**Search over pressure for a target lattice parameter c of Mo2PS2 (R-3m)**

A search was made for the pressure that brought the lattice parameter c of Mo2PS2 (R-3m) to 27.1516 Å, within 0.0500 Å, using calculations with PBE+D3(BJ) in VASP 6.6.1. No settings other than 0, 1.5, 3, 4.5 and 6 GPa could be used for the runs.

The first run, at 1.5 GPa, gave 27.5749 Å. The current value was too high, and because pressure usually shortens the lattice parameters, the search turned to the side this implied. At 3 GPa the result was 27.3304 Å.

Drawing a straight line through the two most recent results gave an estimate of about 4.1 GPa. At 4.5 GPa, the nearest setting available, the value was 27.1443 Å. This value satisfied the tolerance set for the target, and the search finished after three runs in total.